### Pressure needed for a given volume per atom in MnCd2O4 (I4/mmm)

Calculations with LDA, run in CP2K 2026.2, were used to find the pressure that brings the volume per atom of MnCd2O4 (I4/mmm) to 10.979 Å³, allowing a deviation of 0.020 Å³. Calculations for this entry are available only at 0, 2.5, 5 and 7.5 GPa.

The first run, at 5 GPa, gives 10.709 Å³. So far the result is too low. It is known that pressure lowers the volume per atom, so 2.5 GPa is the natural next step, and it gives 10.838 Å³. A linear estimate from the last two results puts the target near -0.2 GPa, so the next run is at 0 GPa, the closest setting available, and gives 10.976 Å³. The result lies within the allowed deviation from the target, so the search ends after three runs.